**Exercise: finding a wanted density among crystals that contain nitrogen**

Our target is a density of 10.1 g/cm³, with a tolerance of 0.2 g/cm³. The candidates are 13 crystals that contain nitrogen. We compute their densities one by one with PBEsol in VASP 6.6.1. The table below gives the known mean atomic mass of every candidate.

| candidate | mean atomic mass (u) |
|---|---|
| TaNb3N4 (C2/c) | 64 |
| Sc3AlInN5 (P2/m) | 35 |
| HfNb2CN2 (P3m1) | 67 |
| ScInN2 (P4/mmm) | 47 |
| Nb2MoN3 (C2/m) | 54 |
| GaB4Sb2N3 (R3m) | 40 |
| Zr2TiNbN4 (Pmmm) | 47 |
| Al5InN6 (Cm) | 28 |
| HfNbCN (P-6m2) | 74 |
| YGaIn2N4 (I-4) | 56 |
| Zr2TaNbN4 (P-6m2) | 64 |
| AlSb3AsN3 (P3m1) | 64 |
| ZrHfTiN3 (C2/m) | 60 |

Among crystals that contain nitrogen, a higher mean atomic mass mostly goes with a higher density. This is known from earlier results. It helps us choose the next candidate. A first calculation for Sc3AlInN5 yields a density of 5.3 g/cm³. That value is too low. A higher mean atomic mass should help, so we try HfNb2CN2 (67 u). The result is 10.2 g/cm³. This is within the tolerance. So this crystal is the one we were looking for.